The biaxial strain in the (010) plane at which the volume per atom of GaAlN2 (Pm) reaches 11.304 Å³, within 0.040 Å³, is sought by calculations with PET-MAD-S 1.6 in UPET 0.3.1. Calculations are available for -2.4, -1.2, 0, +1.2 and +2.4 % only.

At −2.4 %, the first run yields 10.551 Å³. The result is too low, and stretching a crystal usually gives it more volume. The next setting is therefore 0 %, for which 10.896 Å³ is obtained. A straight line through the last two runs reaches the target at about +2.8 %. The nearest available setting, +2.4 %, gives 11.282 Å³. With this, the tolerance is satisfied. In total, three runs were made.

All runs described above are listed below in the order in which they were made.

| strain (%) | volume per atom (Å³) |
|---|---|
| −2.4 | 10.551 |
| 0 | 10.896 |
| 2.4 | 11.282 |